## A search among crystals that contain indium for a chosen minimum optical phonon frequency

Which of 9 crystals that contain indium has a minimum optical phonon frequency of 71.7 cm⁻¹, within 4.0 cm⁻¹? We calculate the minimum optical phonon frequency with HSE06 in the unnamed plane-wave code, one candidate at a time. Earlier calculations provide the volume per atom of all candidates, listed here.

```
candidate  structure  volume per atom (Å³)
InNi3N         Pm-3m                11.231
InPd5          P-62m                15.659
AlGa4InN6       Cmmm                 9.755
Er3InN         Pm-3m                21.482
Sc3InN         Pm-3m                17.611
InSn       NiAs type                29.050
Y3InN          Pm-3m                22.143
InAg5          P-62m                18.315
AlGaInSb3         Cm                30.979
```

We can use a trend from earlier results for crystals that contain indium: those with a larger volume per atom mostly show a lower minimum optical phonon frequency.

First, AlGaInSb3 is calculated, with a result of 52.3 cm⁻¹.

Since the result is below the target, the next candidate should have a smaller volume per atom. We choose InSn (29.050 Å³), which gives 71.3 cm⁻¹.

This matches the target of 71.7 cm⁻¹ within the tolerance, so this crystal is the one we were looking for, found after two runs.